# Effect of biaxial strain in the (0001) plane on the minimum direct gap of Zn2GeSnO6 (R3)

Target: a minimum direct gap of 1.480 eV for Zn2GeSnO6 (R3), within 0.010 eV. Setting varied: biaxial strain in the (0001) plane. Method: PBEsol in GPAW. Only the settings -1.6, -0.8, 0, +0.8 and +1.6 % can be used here, so any value in between has to be judged from these runs.

Run 1 is at 0 % and yields 1.396 eV.

Too low. One run is not enough to know which way to go, so the next run is at +1.6 %. It gives 1.279 eV.

From a linear estimate through the last two points, the target should be reached at roughly -1.15 %. Running at the nearest setting, -0.8 %, gives 1.440 eV.

Fitting a straight line to the last two runs gives about -1.40 %. The nearest available setting, -1.6 %, yields 1.473 eV.

That meets the target within the tolerance, which ends the search after four runs.

The following table gives each run in turn, in the same order as they were made.

| strain (%) | minimum direct gap (eV) |
|---|---|
| 0 | 1.396 |
| 1.6 | 1.279 |
| -0.8 | 1.440 |
| -1.6 | 1.473 |